# Choosing the biaxial strain in the (0001) plane that gives BiSe (P-3m1) its target mean nearest-neighbour distance

Task: determine the biaxial strain in the (0001) plane for which the mean nearest-neighbour distance of BiSe (P-3m1) equals 2.943 Å to within 0.001 Å, using PBE+D3(BJ) calculations in VASP 6.6.1. We may carry out runs at 0, +0.5, +1 and +1.5 % and at no intermediate or additional settings.

Run 1 at 0 %: 2.935 Å. At present the value is too low. It is known that stretching a crystal usually moves its atoms apart, so the search moves to +1 %. This gives 2.943 Å. That is close enough to the target, so we stop here.